At which biaxial strain in the (001) plane does the volume per atom of Ta3AgPtW3 (Pmmm) reach 16.50 Å³, within 0.02 Å³? This section answers the question with r2SCAN calculations in the unnamed code. Calculations are available only at -2.25, -1.5, -0.75 and 0 %.

The search starts at 0 %, where the result is 16.61 Å³.

It is known that stretching a crystal usually gives it more volume. Given a result that is too high, the search continued with -0.75 %, which gave 16.49 Å³. The value falls within the tolerance, which ends the search after two runs.